Aim: find the pressure at which NaN3 (R-3m) has a minimum direct gap of 3.959 eV, within 0.020 eV. The runs use LDA in ABINIT 10.8.3. These runs used structures relaxed previously with PBEsol. The set-up allows 0, 3, 6 and 9 GPa only, so any answer has to come from one of these.

A first calculation at 3 GPa comes out at 4.208 eV. The value is above the target. With only one point the direction is unknown, so we try 6 GPa, which gives 4.088 eV. The last two runs, joined by a straight line, point to roughly 9.2 GPa. Running at 9 GPa, the nearest available, gives 3.971 eV. That is near enough to 3.959 eV. Search finished after three runs.